### Which of the crystals that contain hafnium comes closest to the wanted density

We want to find, among 8 crystals that contain hafnium, one whose density is 8.7 g/cm³ to within 0.1 g/cm³. Each candidate is calculated in turn with PBE in GPAW 26.7.0. The following table lists the mean atomic mass of all candidates, which is already available.

<table>
<tr><th>candidate</th><th>structure</th><th>mean atomic mass (u)</th></tr>
<tr><td>Hf2N</td><td>rutile</td><td>123.7</td></tr>
<tr><td>Zr2HfC3</td><td>I4/mmm</td><td>66.2</td></tr>
<tr><td>Hf3SiO8</td><td>R-3</td><td>57.6</td></tr>
<tr><td>SrCaHf2O6</td><td>P4/mmm</td><td>58.1</td></tr>
<tr><td>HfTi2Pb3O9</td><td>P-3m1</td><td>69.3</td></tr>
<tr><td>ZrHfN</td><td>Cmmm</td><td>94.6</td></tr>
<tr><td>HfV2</td><td>cubic Laves</td><td>93.5</td></tr>
<tr><td>ZrHfCrN3</td><td>P3m1</td><td>60.6</td></tr>
</table>

The choice is guided by a pattern seen in earlier results for crystals that contain hafnium: a higher mean atomic mass mostly comes with a higher density.

The first candidate is ZrHfN, and its density comes out as 9.9 g/cm³.

Because the result is too high, we choose HfTi2Pb3O9 next, whose mean atomic mass of 69.3 u is lower. Its value is 8.7 g/cm³.

This crystal meets the tolerance, and the search closes after two runs.